This part of the work searches over share of Ca replaced by Mg for CaNiH3 (cubic perovskite) until its volume per atom matches 7.2 Å³ to within 0.1 Å³, using PBEsol calculations in VASP. We can carry out the calculations at 0, 33.3, 66.7 and 100 %, and at no other settings.

We started at 33.3 % and got 8.0 Å³. That is too high, and one run doesn't tell us which way to go, so we tried 100 % next. It gives 7.3 Å³. With that inside the tolerance, we can stop. The search used two runs altogether.